We ask at which biaxial strain in the (010) plane the volume per atom of NbV (Cmmm) reaches 15.59 Å³, within 0.03 Å³, and answer this with calculations using PBE in GPAW. We restrict the runs to -2.4, -1.2, 0, +1.2 and +2.4 %, and no intermediate settings are computed.

The search starts at 0 %, where the result is 15.90 Å³. The search now has a value that is too high. Because stretching a crystal usually gives it more volume, it turns to −1.2 %, and this run produces 15.75 Å³. Drawing a straight line through the two latest results puts the target near −2.5 %. At −2.4 %, the closest setting on offer, the result is 15.58 Å³. The value now falls within the tolerance, which ends the search after three runs.